Among 13 crystals of space group Cm that contain phosphorus, I searched for one with a minimum optical phonon frequency within 1.00 cm⁻¹ of 69.46 cm⁻¹, calculating the candidates one at a time with PET-OMAD-S+D3(BJ) in UPET. Values of the bulk modulus from earlier calculations are available for all candidates. They are listed here.

| candidate | bulk modulus (GPa) |
|---|---|
| ScGa2In3P6 | 71.8 |
| Al4SbAsP2 | 72.9 |
| AlB5P3N3 | 113.4 |
| Al5In2As6P | 70.2 |
| AlGaInP3 | 79.8 |
| Al4Ga2AsP5 | 83.7 |
| Ga5SbAs2P2 | 71.3 |
| Al4GaP5 | 87.0 |
| Al5InP6 | 84.4 |
| Al5GaSb2P4 | 72.9 |
| AlGa7As5P3 | 75.0 |
| Ga4In2AsP5 | 75.8 |
| Al6SbAsP4 | 78.5 |

For crystals of space group Cm that contain phosphorus, earlier results indicate that a higher bulk modulus mostly goes with a higher minimum optical phonon frequency, and I chose the candidates with this in mind.

A first run for AlGaInP3 gives 71.26 cm⁻¹. The result lies above the target, so the next candidate was Ga4In2AsP5, with a lower bulk modulus of 75.8 GPa. Its result is 33.16 cm⁻¹. A straight line through the last two results puts the target at a bulk modulus of about 79.6 GPa. Of the remaining candidates, Al6SbAsP4 comes nearest, at 78.5 GPa. It gives 69.86 cm⁻¹. So this is the crystal that the search was meant to find, reached after three runs.